For In2SeS (P-3m1), the question is what biaxial strain in the (0001) plane gives a band gap of 0.541 eV, within 0.040 eV. Runs at different settings were calculated in VASP 6.6.1 with PBE+D3(BJ). It should be kept in mind that runs are possible only at -4.5, -3, -1.5 and 0 %.

The first run, at −3 %, gives 1.072 eV.

This is too high, and one run alone does not show which way to go, so a second run is made at −4.5 %. It gives 1.293 eV.

From the last two runs, a straight line would reach the target near +0.6 %. Since the nearest available setting is 0 %, the next run uses it and gives 0.566 eV.

Since this lies within the tolerance, no further runs are needed.

To make the steps easier to follow, every run described above is listed in the table below in the order it was made.

| strain (%) | band gap (eV) |
|---|---|
| −3 | 1.072 |
| −4.5 | 1.293 |
| 0 | 0.566 |